Target: lattice parameter c of TaVO5 (I4mm) equal to 9.068 Å, tolerance 0.010 Å. Variable: pressure. Method: PBEsol. Program: Quantum ESPRESSO 7.5. Runs are available only at the following settings: 0, 2, 4 and 6 GPa.

The initial calculation at 6 GPa yields 8.887 Å.

Because pressure usually shortens the lattice parameters, and the value obtained so far is too low, the search moves to 4 GPa. This run gives 8.979 Å.

A straight line through the last two runs reaches the target at about 2.1 GPa. The nearest available setting is 2 GPa, which gives 9.068 Å.

The result agrees with the target of 9.068 Å within the tolerance. The search is complete after three runs.